Using PET-OMAD-S in UPET 0.3.1, runs at several settings of the biaxial strain in the (0001) plane are made until the volume per atom of YAl3 (P6_3/mmc) lies within 0.04 Å³ of 18.54 Å³. Calculations are available only at -3.6, -2.4, -1.2 and 0 %.

At 0 %, the first run yields 19.11 Å³. It is known that stretching a crystal usually gives it more volume. With the value so far too high, the search moves to −2.4 %, which yields 18.54 Å³. With this result inside the tolerance, the search is complete after two runs.